Question: at what biaxial strain in the (110) plane is the mean nearest-neighbour distance of Ba2CaWO6 (I4/m) equal to 2.1280 Å, within 0.0030 Å? Method: PET-OMAD-S calculations with UPET. Keep in mind that runs can be done at -4.5, -3, -1.5 and 0 % and nowhere in between.

The search begins at −4.5 %, which gives 2.0870 Å. Because stretching a crystal usually moves its atoms apart, a value that is too low points to −3 %. That run gives 2.1039 Å. Draw a straight line through the last two results: it hits the target near −0.9 %. The nearest setting we can use is −1.5 %, and it gives 2.1194 Å. A straight line through the last two runs reaches the target at about −0.7 %. The nearest available setting is 0 %, which gives 2.1339 Å. Neither −1.5 % nor 0 % lands within the tolerance, although their results lie on either side of 2.1280 Å. Of the two, 0 % comes closest, with 2.1339 Å. Linear interpolation suggests the target would be met at about −0.6 %.